## A search of crystals of three elements for a given band gap

Problem: find one of 11 crystals of three elements with a band gap of 7.9 eV, allowing 0.2 eV. Calculations use GLLB-SC in GPAW, one candidate at a time. These calculations start from structures relaxed with PBE+D3(BJ).

Known values of the mean atomic mass for the candidates are as follows.

\begin{tabular}{lrr}
\hline
candidate & structure & mean atomic mass (u) \\
\hline
Ga2SeS & R3m & 63 \\
MgI2O6 & P3 & 42 \\
ZnGeBr6 & R3 & 77 \\
Ga4Se3S & P3m1 & 68 \\
HfSeS & P2/m & 97 \\
W4SeS7 & P3m1 & 87 \\
CdHgCl4 & C2/m & 76 \\
HfPt2Se6 & C2/m & 116 \\
Mg2BrCl3 & P3m1 & 39 \\
SnSeS & P2/m & 77 \\
Ga4N3Cl3 & Cm & 43 \\
\hline
\end{tabular}

Earlier results for crystals of three elements show that those with a higher mean atomic mass mostly have a smaller band gap. This guides the choice of the next candidate. The first run concerns Ga2SeS and gives 2.0 eV. This is too low, so a crystal with a lower mean atomic mass is tried next: Mg2BrCl3, whose mean atomic mass is 39 u. It gives 7.9 eV. The search therefore ends with this crystal.